The aim is to locate the pressure for which the lattice parameter a of TiPbS3 (cubic perovskite) comes to 4.7850 Å within 0.0060 Å, using revPBE in SIESTA. The choice is restricted to 0, 1.5, 3 and 6 GPa, since those are the only settings at which runs can be made.

Starting at 3 GPa, the calculation yields 4.7599 Å. Because pressure usually shortens the lattice parameters, a result that is too low points toward 0 GPa. Running that setting gives 4.8186 Å. Following a linear estimate based on the last two runs, the target lies near 1.7 GPa. The nearest available choice, 1.5 GPa, gives 4.7876 Å. That meets the target within the tolerance, so we can stop here.